At which pressure does the lattice parameter c of CoGe2 (Cmce) come to 5.478 Å, within 0.008 Å? This is determined here with LDA calculations carried out in CP2K 2026.2. Only the settings 0, 2, 4 and 8 GPa are available for the runs.

As a starting point, a run at 0 GPa yields 5.544 Å. Pressure usually shortens the lattice parameters, as is known from physics. With the current value too high, this fixes the side on which the next setting lies, and 4 GPa was therefore run. Its result was 5.499 Å. Since the target has not yet been reached but the direction is correct, the next calculation goes further, to 8 GPa, and gives 5.459 Å. The search ends without a setting that meets the target of 5.478 Å. It lies between the results of 4 GPa and 8 GPa, two neighbouring settings, and neither is close enough. The nearer one is 8 GPa, which gives 5.459 Å. Joining the two results by a straight line, one would expect to reach the target at about 6.1 GPa.